## Band gap as a selection criterion for crystals that contain cadmium

From a set of 11 crystals that contain cadmium, a crystal with a band gap of 2.77 eV, allowing a deviation of 0.10 eV, is to be found. Each candidate is calculated individually in VASP 6.6.1 at the rSCAN level. These calculations were performed on structures that had already been relaxed at the PBEsol level.

The mean atomic mass of each candidate is already known and is listed in the following table.

```
candidate     structure  mean atomic mass (u)
Zn2In2CdO6          R3m                 51.71
Zn2Cd4Se3S3          Pm                 76.12
Cd2Pb2TeSe2S     P4/mmm                119.60
Cd2TeSe            R-3m                107.85
LiIn2Cd           F-43m                 87.25
Cd4Se3S           Pm-3m                 89.83
Al2CdSe4            I-4                 68.89
Cd5HgTe5Se           Cm                123.30
HgCdSe2            P3m1                117.74
V2Cd2O7            C2/m                 39.88
Mg2Cd4Se3S3        P3m1                 69.28
```

Earlier results for crystals that contain cadmium show that those with a higher mean atomic mass mostly have a smaller band gap. This is used to guide the choice of candidates.

1. The calculation of LiIn2Cd is carried out first and gives 0.00 eV.
2. A lower mean atomic mass is sought in the next candidate because the last result lies below the target. This leads to V2Cd2O7, with 39.88 u, which gives 2.73 eV.

This crystal is therefore accepted as the one looked for, and the search is concluded.